This section looks among 12 crystals that contain hafnium for one whose mean nearest-neighbour distance lies within 0.0080 Å of 2.1069 Å. Each candidate was calculated in turn with MACE-MPA-0 in MACE 0.3.16.

The candidates and their known mean atomic masses are as follows.

| candidate | mean atomic mass (u) |
|---|---|
| Sr2HfSnO6 (P4/mmm) | 56.84 |
| Sr2HfTiO6 (I4/m) | 49.76 |
| Hf3C2 (P6_3/mmc) | 111.90 |
| Zr2HfNbO8 (I-42m) | 48.49 |
| KScHf2O6 (Amm2) | 53.70 |
| Zr6HfGeO16 (C2) | 43.94 |
| HfTaC (P3m1) | 123.82 |
| HfWSi (I4mm) | 130.14 |
| Hf4N3 (I4/mmm) | 108.00 |
| SrCaHfSnO6 (I-4) | 52.09 |
| HfTiO4 (R-3m) | 48.39 |
| HfMoO4 (Cmmm) | 56.41 |

Earlier results show a tendency among crystals that contain hafnium: a higher mean atomic mass mostly goes with a larger mean nearest-neighbour distance. This served as a guide for the choice. I began with Sr2HfTiO6, which gave 2.1249 Å. The value was too high. HfTiO4 has a lower mean atomic mass (48.39 u) and gave 2.1070 Å. With this result inside the tolerance, this crystal is the one sought, found after two runs.